We are given 9 films with (10-10) faces. We look for one whose ionisation energy equals 3.0 eV to within 0.1 eV. Each candidate is calculated separately with r2SCAN in GPAW 26.7.0. Earlier calculations give the band gap of each candidate. The table below lists these values.

| candidate | crystal structure | film | band gap (eV) |
|---|---|---|---|
| ZnO(10-10) | wurtzite | 5.6 Å | 1.7 |
| CdS(10-10) | wurtzite | 10.7 Å | 1.8 |
| KAgBr2(10-10) | P-3m1 | 7.3 Å | 2.9 |
| AlInO3(10-10) | P6_3/mmc | 11.4 Å | 1.9 |
| MgS(10-10) | wurtzite | 3.5 Å | 4.2 |
| ZrSiC2(10-10) | P6_3mc | 8.5 Å | 0.2 |
| LiAgCl2(10-10) | R-3m | 8.6 Å | 2.4 |
| HgTe(10-10) | wurtzite | 8.0 Å | 1.0 |
| Cs2MgCdBr6(10-10) | P-3m1 | 6.6 Å | 4.2 |

We can use a trend found in earlier results for films with (10-10) faces. In these crystals, the ionisation energy is mostly higher where the band gap is larger. That guides our choice. First we take CdS(10-10). Its ionisation energy is 6.2 eV. That value is too high. A smaller band gap should help, so we try HgTe(10-10) (1.0 eV). The result is 5.1 eV. Too high. Next comes ZrSiC2(10-10), with a smaller band gap of 0.2 eV. It yields 3.0 eV. This is within the tolerance. So this crystal is the one we were looking for.